Calculations with MACE-MPA-0+D3(BJ) in MACE, performed for one candidate at a time, were used to find which of 8 crystals that contain oxygen has a volume per atom of 11.92 Å³, within 0.10 Å³. The table below lists the known mean atomic mass of each candidate.

```
candidate     structure  mean atomic mass (u)
TiVP4O14             P1                 22.33
Sr2In2O5           Ima2                 53.88
Na4Zn2GeSnO8        P-1                 33.88
La2ZrZnO6         Fm-3m                 53.04
GeC3O8               C2                 19.72
ZrHfGe2O8         I-4m2                 45.25
SiO2             C222_1                 20.03
ScNbPb2O6          Pmm2                 64.83
```

In earlier results for crystals that contain oxygen, those with a higher mean atomic mass were mostly found to have a larger volume per atom, and the candidates were selected accordingly. For ScNbPb2O6, the first candidate, the calculated volume per atom is 14.07 Å³. Next, ZrHfGe2O8 was chosen for its lower mean atomic mass of 45.25 u, since the previous value was too high. It yields 11.87 Å³. Since its value matches the target of 11.92 Å³ within the tolerance, this crystal is the one that was looked for.